### Screening crystals that contain vanadium for a given mean nearest-neighbour distance

This section searches 11 crystals that contain vanadium for a mean nearest-neighbour distance of 2.663 Å, with a tolerance of 0.030 Å. The mean nearest-neighbour distance of each candidate is computed in turn with UPET 0.3.1 at the PET-OMat-S level. The mean atomic mass of each candidate is already known and is listed below.

| candidate | mean atomic mass (u) |
|---|---|
| TaVN2 (Pmm2) | 65 |
| VMoH (Cm) | 49 |
| VIr4W3 (Imm2) | 171 |
| Ti2V2PdSi3 (Pmmm) | 49 |
| Ta3VO10 (P4mm) | 54 |
| Ca3V2O8 (C2/m) | 27 |
| V2Pd2Si3Ge (Pm) | 59 |
| TiVCo4Sn2 (P4/mmm) | 71 |
| BiVO4 (Pbcn) | 54 |
| VNiSi (P-62m) | 46 |
| TiNb2VO8 (C2/m) | 34 |

For crystals that contain vanadium, earlier results indicate that the mean nearest-neighbour distance is mostly larger when the mean atomic mass is higher. This rule guided the next choice. The first calculation is for TaVN2 and gives 2.146 Å. Since the value is too low, the next candidate should have a higher mean atomic mass. VIr4W3 (171 u) is chosen and gives 2.652 Å. With this result the search is complete: this crystal is the one required.